Which of 9 crystals that contain aluminium has an effective hole mass of 0.31 mₑ, within 0.04 mₑ? To answer this, PBEsol calculations in VASP were run for one candidate at a time.

The table below records the band gap of each candidate, taken from earlier calculations.

```
candidate      structure  band gap (eV)
TaAlSi2O8          I-4m2          3.850
Al2AsP              Ima2          1.131
Zn2AlPN4             I-4          2.970
Al2GaBN4            Pmm2          2.625
YScAl4N6              Pm          1.191
Al5Sb3As2            R3m          0.369
Al2GaIn2As3P2         Pm          0.731
Al3GaP4            P-43m          1.489
LuYAl2O6          P4/mmm          2.897
```

Earlier data on crystals that contain aluminium linked a larger band gap with a larger effective hole mass in most cases. This relation, limited to crystals that contain aluminium, directed the search. For TaAlSi2O8, the first candidate, the result was 1.89 mₑ. Since the value exceeded the target, Al5Sb3As2 was chosen for its smaller band gap of 0.369 eV. Its result was 0.19 mₑ. The last two results, joined by a straight line, pointed to a band gap of about 0.615 eV. Among the remaining crystals, Al2GaIn2As3P2 was closest at 0.731 eV, giving 0.15 mₑ. Al2GaIn2As3P2 did not follow the rule of thumb: its result moved away from the target. Factors besides the band gap played a part, and further candidates were calculated. Since the value fell short of the target, Al2AsP was chosen for its larger band gap of 1.131 eV. Its result was 0.29 mₑ. It matched 0.31 mₑ within the tolerance, which identified it as the crystal looked for. The search took four runs.